At which strain along [100] under uniaxial stress does the mean nearest-neighbour distance of PdPtSiGe (Pm) come to 2.4492 Å, within 0.0004 Å? Calculations with r2SCAN in VASP answer this. You may choose from 0, +0.8, +1.6 and +2.4 %, and no other settings are possible.

The search begins at 0 %, which gives 2.4462 Å. So far the result is too low, and it is known that stretching a crystal usually moves its atoms apart. The search therefore continues with +0.8 % and obtains 2.4493 Å. This result lies within the tolerance, and the search ends here. An interpolated setting for exactly 2.4492 Å would be about +0.774 %.